Finding a crystal of the right elastic constant C44 among crystals that contain lithium

We search 11 crystals that contain lithium for an elastic constant C44 of 87.4 GPa, within 3.0 GPa, calculating one candidate at a time with SevenNet-l3i5 in SevenNet. From earlier calculations, the volume per atom of each candidate is already known, and the values are listed below.

| candidate | structure | volume per atom (Å³) |
|---|---|---|
| NaLiO2 | P3m1 | 11.0 |
| Li2NbVO6 | P4/m | 10.9 |
| Cs2LiAlH6 | Fm-3m | 15.2 |
| Sr3LiSbO6 | R-3c | 14.6 |
| Li2NbSbO6 | P4/m | 11.6 |
| Li2TaPO6 | P4/m | 9.7 |
| Sr3LiNbO6 | R-3c | 14.6 |
| Li2NbVO6 | R-3 | 10.3 |
| LiNbO3 | R-3c | 11.1 |
| NaLiS2 | P6_3/mmc | 19.5 |
| Li2PbTeO6 | R3 | 11.4 |

To decide which candidate to try, we rely on earlier results for crystals that contain lithium, in which those with a larger volume per atom mostly have a lower elastic constant C44. The first candidate is Cs2LiAlH6, whose elastic constant C44 comes out at 25.3 GPa. That is too low, so the next candidate should have a smaller volume per atom: Li2TaPO6, with 9.7 Å³, which gives 101.5 GPa. Taking the last two results as points on a straight line places the target at a volume per atom near 10.7 Å³. With 10.9 Å³, Li2NbVO6 (P4/m) is the nearest remaining candidate. It gives 63.1 GPa. Drawing a straight line through the last two results, we expect the target near a volume per atom of 10.1 Å³. The closest remaining candidate is Li2NbVO6 (R-3) (10.3 Å³), which yields 89.3 GPa. This crystal satisfies the target of 87.4 GPa, which ends the search.